**Mn3SeS2 (I-4m2): setting the density with the biaxial strain in the (001) plane**

We want to find the biaxial strain in the (001) plane at which Mn3SeS2 (I-4m2) has a density of 3.71 g/cm³, give or take 0.01 g/cm³. To find it, we run PBE calculations in VASP 6.6.1. The available settings are limited to -3.6, -2.4, -1.2 and 0 %.

The first calculation is done at 0 %. It comes out at 3.61 g/cm³. Our current value is too low, and stretching a crystal usually lowers its density. The search therefore moves to -2.4 %, which gives 3.67 g/cm³.

From a straight line through the previous two runs, the estimate is about -4.0 %. The next run is at -3.6 %, as near to it as we can get, giving 3.71 g/cm³. This lies within the tolerance around the target of 3.71 g/cm³, and the search stops after three runs.